The aim is to find, among 13 crystals of space group P4/mmm that contain oxygen, one with a mean nearest-neighbour distance of 2.0849 Å (tolerance 0.0100 Å). Candidates are calculated one by one using PET-OMAD-S in UPET. For reference, the mean atomic mass of every candidate is given below.

\begin{tabular}{lr}
\hline
candidate & mean atomic mass (u) \\
\hline
Sr2ScNbO6 & 40.9 \\
MgHfAl2O6 & 35.3 \\
Ba2HfPbO6 & 75.6 \\
Ca2ScNbO6 & 31.4 \\
Hf2SnPbO6 & 77.9 \\
VInPb2O6 & 67.6 \\
BaHfAl2O6 & 46.6 \\
Ba2ZrSnO6 & 58.1 \\
Ba2ScNbO6 & 50.9 \\
La2ScAlO6 & 44.6 \\
ScNbPb2O6 & 64.8 \\
SrAl2PbO6 & 44.5 \\
HfTaPb2O6 & 87.0 \\
\hline
\end{tabular}

For crystals of space group P4/mmm that contain oxygen, earlier results link a higher mean atomic mass to a larger mean nearest-neighbour distance in most cases, so candidates were chosen with this in mind. A first calculation for Ba2ScNbO6 returns 2.1655 Å. As the result exceeds the target, the next candidate has a lower mean atomic mass. MgHfAl2O6 (35.3 u) yields 1.9497 Å. Draw a straight line through the last two results. It reaches the target near a mean atomic mass of 45.1 u. The closest remaining candidate is La2ScAlO6 (44.6 u), and it gives 2.0817 Å. The result lies within the tolerance, which makes this the crystal being looked for.